The question now is at which biaxial strain in the (001) plane the density of SnPbO2 (P4mm) reaches 8.385 g/cm³, to within 0.010 g/cm³. I answer it with r2SCAN+rVV10 calculations in VASP 6.6.1. Keep in mind that the only settings I am able to compute are -4.5, -3, -1.5 and 0 %.

Starting at 0 %, I find 8.094 g/cm³. The value so far is too low. Since stretching a crystal usually lowers its density, I move to -1.5 %, which gives 8.191 g/cm³.

A linear estimate based on the last two runs points to about -4.5 %. At -4.5 %, the nearest available setting, the result is 8.382 g/cm³. This is close enough to the target of 8.385 g/cm³, and the search ends after three runs.

All the runs I went through are set out below in the order in which they were done.

| strain (%) | density (g/cm³) |
|---|---|
| 0 | 8.094 |
| -1.5 | 8.191 |
| -4.5 | 8.382 |